Which of the crystals that contain lead has the wanted transverse speed of sound

Among 11 crystals that contain lead, I searched for one with a transverse speed of sound of 1.85 km/s, to within 0.05 km/s, calculating candidates one by one with PET-MAD-S 1.6 in UPET. For each candidate the table gives the known mean atomic mass.

```
candidate   structure  mean atomic mass (u)
Pb2SeS         P4/mmm                131.36
Si4Ge6SnPb       Pmm2                 72.84
Ge2PbSe3        P-3m1                 98.23
Pb6Te3Se2S       C2/m                151.33
SiSnPb           P3m1                118.00
Nb6SnPb          Pm-3                110.42
Zr2Pb2N3F3       Pmmm                 69.59
GePb2C             Cm                124.76
Si6SnPb           R3m                 61.80
Pb5SeS4          C2/m                124.32
Si3Ge2PbC2       P3m1                 57.59
```

The choice is guided by earlier results for crystals that contain lead, where a higher mean atomic mass has mostly come with a lower transverse speed of sound.

The first run, on Pb6Te3Se2S, gives 1.66 km/s. To bring the value up I go to a lower mean atomic mass: Pb2SeS at 131.36 u gives 1.79 km/s. Going by a straight line through the last two results, the target lies near a mean atomic mass of 122.14 u. The closest remaining candidate is Pb5SeS4, at 124.32 u, which gives 1.86 km/s. This is the crystal I was looking for.